The thickness of a film with (100) faces at which Zr2Ti3N5 (C2/m) reaches the wanted mean nearest-neighbour distance

We looked for the thickness of a film with (100) faces that brings the mean nearest-neighbour distance of Zr2Ti3N5 (C2/m) to 2.05 Å, with a tolerance of 0.01 Å, using SevenNet-l3i5 in SevenNet 0.13.0. The runs were limited to 4.5, 9, 13.5 and 18 Å, so no other settings were available to us.

At 18 Å, the result is 2.10 Å. The value from the first run, at the extreme setting, was too high. With only one direction left to go, we moved on to 9 Å. This run gave 2.05 Å. That lies within the tolerance of the target, so no more runs are needed.